Among 10 crystals that contain calcium, the aim is to find a crystal with a maximum zone-centre phonon frequency without LO shift of 1264.8 cm⁻¹, within 30.0 cm⁻¹. Each candidate is calculated in turn, using MACE-MPA-0 in MACE. Each candidate's mean atomic mass is already known and serves as a guide. The values are listed below.

| candidate | structure | mean atomic mass (u) |
|---|---|---|
| CaAlInO4 | R3m | 35 |
| Ca2ScTaO6 | Pmm2 | 40 |
| Ba3CaRu2Se9 | P-3m1 | 91 |
| CaZnO2 | Cm | 34 |
| Ca2ZnCdO4 | Pmm2 | 40 |
| Ca2TiSnO6 | I4/m | 34 |
| K2Ca2BiAs | P4mm | 74 |
| CaSc2Si2O8 | P-3c1 | 24 |
| CaZnPt3O8 | R3m | 63 |
| CaMnB4C4 | P4/m | 19 |

Since, among crystals that contain calcium, the maximum zone-centre phonon frequency without LO shift has mostly been lower where the mean atomic mass is higher, the workflow takes this into account when choosing the next candidate.

The first candidate is Ca2TiSnO6, whose maximum zone-centre phonon frequency without LO shift comes out as 769.9 cm⁻¹.

Since the result lies below the target, a crystal with a lower mean atomic mass is taken next: CaMnB4C4, at 19 u, which gives 1276.4 cm⁻¹.

With this value the crystal meets the requirement, and no further candidates need to be calculated.